The aim is to find the biaxial strain in the (100) plane at which the in-plane stress of Cd6TeSe5 (Cm) reaches 0.63 GPa, within 0.10 GPa. Calculations with LDA in VASP 6.6.1 answer this. Only the settings -1.6, -0.8, +0.8 and +1.6 % were available for the runs.

Run one is at −0.8 %, with a result of −0.58 GPa.

The value obtained so far is too low. Since more stretching needs more tensile stress, the search moves to +0.8 %. This run gives 0.59 GPa. This value meets the target of 0.63 GPa within the tolerance. The search is complete.